At which biaxial strain in its plane does ZrS2 (single layer) reach a film height of 2.861 Å, within 0.005 Å? Runs with PBE in Quantum ESPRESSO 7.5 answer this. The grid of settings is fixed at -1, 0, +1 and +2 %, so every run has to use one of these.

First run at -1 % gives 2.930 Å. Run one sat at the edge of the available settings and came out too high. With one side left to search, +1 % is next. Result: 2.861 Å. Close enough to the target of 2.861 Å. Search finished.